The strain along [110] under uniaxial stress at which KNaNiF4 (I4mm) attains a given uniaxial stress

The task is to find the strain along [110] under uniaxial stress that brings the uniaxial stress of KNaNiF4 (I4mm) to -0.547 GPa, within 0.100 GPa, with PBEsol calculations in GPAW. Calculations are available only at -2, -1, +1 and +2 %.

At +1 %, the first run yields 0.569 GPa. The result is too high, and because more stretching needs more tensile stress, the search moves to -2 %, where the value is -1.194 GPa. A straight line through the last two runs reaches the target at about -0.9 %. The nearest available setting, -1 %, gives -0.580 GPa. With this value inside the tolerance, no further runs are needed.